## Target density of states near the Fermi level: a search over crystals that contain tantalum

Among 9 crystals that contain tantalum, which reaches a density of states near the Fermi level of 0.35 states/eV per atom to within 0.02 states/eV per atom? Calculations with FLEUR MaX-R8.1 at the LDA level, one crystal at a time, decide it. Structures were relaxed beforehand with PBEsol.

The mean atomic mass is already known for all candidates:

| candidate | structure | mean atomic mass (u) |
|---|---|---|
| TaAl | P4/mmm | 103.97 |
| Ta3Ge | Cu3Au type | 153.87 |
| TaFePb2O6 | P4/mmm | 74.72 |
| Ta3AlC | Pm-3m | 116.37 |
| ScTaInC | P-6m2 | 88.18 |
| TaMoCN | R3m | 75.73 |
| TaNb3Mo2 | P-3m1 | 108.59 |
| TiTaN2O | Fmmm | 54.57 |
| TaNbN2 | Pmm2 | 75.47 |

The choice is guided by earlier results for crystals that contain tantalum: where the mean atomic mass is higher, the density of states near the Fermi level is mostly higher. The search begins with TaNbN2, at 0.07 states/eV per atom. Since the value is too low, we pick TaAl with its higher mean atomic mass (103.97 u) and obtain 0.38 states/eV per atom. Above the target, hence ScTaInC next, whose mean atomic mass of 88.18 u is lower. Result: 0.36 states/eV per atom. That is within tolerance. This crystal is the one looked for, and the search ends.